Adjusting pressure in HfTi2NbO8 (Cmm2) until the volume per atom matches the target

Question for this entry: at which pressure does the volume per atom of HfTi2NbO8 (Cmm2) come to 10.78 Å³ (within 0.02 Å³)? I answer it with PBEsol runs in VASP 6.6.1. The settings open to me are 0, 2.5, 5 and 10 GPa, and nothing else.

I started at 0 GPa and got 11.22 Å³. So far the result is too high. I know that pressure lowers the volume per atom, so the next setting to try was 5 GPa. It gave 10.98 Å³. Drawing a straight line through the last two points puts the target near 9.2 GPa. At 10 GPa, the nearest available, the result is 10.77 Å³. Good enough: the result is within tolerance, and I made three runs in total.